Here we look for a crystal among 9 crystals of space group I-4m2 with a Fermi velocity of 3.07 ×10⁵ m/s, within 0.30 ×10⁵ m/s, calculating the Fermi velocity with PBEsol in the unnamed code candidate by candidate.

For each candidate, the volume per atom is known from earlier calculations:

| candidate | volume per atom (Å³) |
|---|---|
| InAgAu2 | 17.821 |
| AlCoCuIr | 12.379 |
| TiGa2Ag | 15.899 |
| TlAuTe2 | 28.580 |
| SnBi | 29.971 |
| TiCu2Ag | 13.877 |
| TiGe | 16.546 |
| AlCoCuRu | 12.204 |
| TaGe | 17.469 |

For crystals of space group I-4m2, earlier results point to a simple pattern: the volume per atom and the Fermi velocity tend to rise together. A larger volume per atom mostly means a higher Fermi velocity, and the choice follows from that.

The first candidate is AlCoCuRu, and its Fermi velocity comes out as 2.26 ×10⁵ m/s. Since the result is below the target, a crystal with a larger volume per atom comes next. TiCu2Ag, at 13.877 Å³, gives 2.76 ×10⁵ m/s. From a straight line through the last two points, the target corresponds to a volume per atom of roughly 14.914 Å³. Among the remaining crystals, TiGa2Ag with 15.899 Å³ comes closest. It gives 4.24 ×10⁵ m/s. Here the search comes to an end. Going by the rule that guided it and the results in hand, the crystal being sought would have a volume per atom between 13.877 Å³ and 15.899 Å³. None of the candidates still untried falls there. For reference, the closest result was 2.76 ×10⁵ m/s, obtained for TiCu2Ag.